This search looked for a crystal among 13 crystals of the Cu3Au type whose linear thermal expansion coefficient at 300 K was 5.86 ×10⁻⁶/K to within 0.60 ×10⁻⁶/K. Each candidate was calculated separately with PBEsol in VASP.

Values of Debye temperature for each candidate, taken from earlier calculations, were as follows.

| candidate | elastic Debye temperature (K) |
|---|---|
| LaPd3 | 288 |
| TaIr3 | 438 |
| Ag3Pd | 252 |
| Al3Ag | 293 |
| Cu3Rh | 325 |
| AgMo3 | 404 |
| CdAu3 | 155 |
| ZnPt3 | 289 |
| AuPt3 | 235 |
| LiGa3 | 269 |
| Cu3Pd | 349 |
| Pd3Ir | 352 |
| VZn3 | 436 |

The choice was guided by earlier results for crystals of the Cu3Au type: in most of them, a higher Debye temperature came with a smaller linear thermal expansion coefficient at 300 K.

1. The first candidate was Ag3Pd, with a linear thermal expansion coefficient at 300 K of 14.40 ×10⁻⁶/K.
2. To bring the value down toward the target, Pd3Ir was taken next for its higher Debye temperature of 352 K. The result was 9.06 ×10⁻⁶/K.
3. The last two results, joined by a straight line, suggested a Debye temperature of about 412 K. The next run was therefore for AgMo3, at 404 K, and gave 7.63 ×10⁻⁶/K.
4. The result was above the target, so the next candidate had a higher Debye temperature. This was VZn3 (436 K), which gave 12.43 ×10⁻⁶/K.
5. Contrary to the rule of thumb, VZn3 moved the result away from the target. This showed that Debye temperature alone did not decide the outcome, and the search went on. Being too high, the value called for a crystal with a higher Debye temperature. TaIr3, at 438 K, was chosen and gave 5.82 ×10⁻⁶/K.

Its result lay close enough to the target of 5.86 ×10⁻⁶/K, so this was the crystal that was looked for.